### Choosing the strain along [100] under uniaxial stress for SiGeO4 (Cmmm) to reach a set minimum optical phonon frequency

The question here is at which strain along [100] under uniaxial stress the minimum optical phonon frequency of SiGeO4 (Cmmm) reaches 198.37 cm⁻¹, within 0.70 cm⁻¹. We answer it with r2SCAN calculations in the unnamed code. The available settings for this search are -2.4, -1.2, 0, +1.2 and +2.4 %, so the answer has to be taken from these alone.

The first run, at 0 %, gives 194.73 cm⁻¹. This is too low, and a single run does not show which way to go. A second run at -1.2 % gives 190.98 cm⁻¹. Based on a linear estimate through the last two runs, the target should lie at about +1.2 %. At +1.2 %, the nearest available setting, the result is 198.12 cm⁻¹. The result is close enough to the target of 198.37 cm⁻¹, and the search stops after three runs.